# Biaxial strain in the (001) plane as a control on the mean nearest-neighbour distance of Cs2HI (P4/mbm)

The aim here is to find the biaxial strain in the (001) plane at which Cs2HI (P4/mbm) attains a mean nearest-neighbour distance of 3.318 Å, to within 0.001 Å. The mean nearest-neighbour distance is computed with r2SCAN in VASP. Calculations are available only at the following settings: -0.5, 0, +0.5 and +1 %.

A first calculation at 0 % gives a value of 3.307 Å. The current value is too low, and the physics offers a clear guide here: stretching a crystal usually moves its atoms apart. Following this, the search turns to +0.5 %, where the value is 3.313 Å. Fitting a straight line to the last two results gives an estimate of about +0.92 %. The nearest available choice is +1 %, where the calculation returns 3.318 Å. The target is reached at +1 %, where the value is 3.318 Å.